We want to find the biaxial strain in its plane at which the band gap of SnO (single layer) reaches 3.03 eV, within 0.01 eV. To answer this, we run PBE calculations in VASP. For this question, results are available only for -2, -1, 0, +1 and +2 %.

We start with -2 % and obtain 3.05 eV. Too high at the first, end-of-range setting. That leaves settings on one side only. The next, -1 %, gives 3.03 eV. That lies close enough to the target of 3.03 eV, and the search is complete after two runs.